### Search for the pressure that gives CoNi2RuSi8 (R-3m) a target change in volume per atom

At which pressure does CoNi2RuSi8 (R-3m) have a change in volume per atom of -4.33 %? A deviation of up to 0.20 % is accepted. The search uses HSE06 calculations run in the unnamed code. Calculations can be performed at 3, 6, 9 and 12 GPa and at no other setting.

The first setting is 12 GPa. It yields -5.48 %. Run 1 used the outermost setting. The value was below the target. Settings past this end do not exist. The search therefore continues inward with 6 GPa. This run gives -2.95 %. A linear estimate from the last two runs gives about 9.3 GPa. The closest setting available is 9 GPa. The run there gives -4.26 %. The target of -4.33 % is met within the tolerance. The search stops here.

The table below lists all runs described above, in the order in which they were made.

| pressure (GPa) | change in volume (%) |
|---|---|
| 12 | -5.48 |
| 6 | -2.95 |
| 9 | -4.26 |